Finding the strain along [100] under uniaxial stress that gives Sr2H2BrCl (P4mm) a chosen mean nearest-neighbour distance

Using PBEsol in VASP 6.6.1, we look for the strain along [100] under uniaxial stress that brings the mean nearest-neighbour distance of Sr2H2BrCl (P4mm) to 2.6820 Å, within 0.0003 Å. The runs can only be made at the following settings: -1.6, -0.8, 0, +0.8 and +1.6 %.

A first calculation at 0 % yields 2.6783 Å. At this point the value is too low. It is known that stretching a crystal usually moves its atoms apart, so the search moves to +1.6 %. The result there is 2.6831 Å. Between 0 % and +1.6 %, the value passes the target. So the next run is at +0.8 %, and it yields 2.6814 Å. Neither +0.8 % nor +1.6 % gives a result within the tolerance, although 2.6820 Å lies between their results and no setting exists between them. Of the two, +0.8 % is closer, with 2.6814 Å. If we draw a straight line between the two results, it meets the target at about +1.08 %.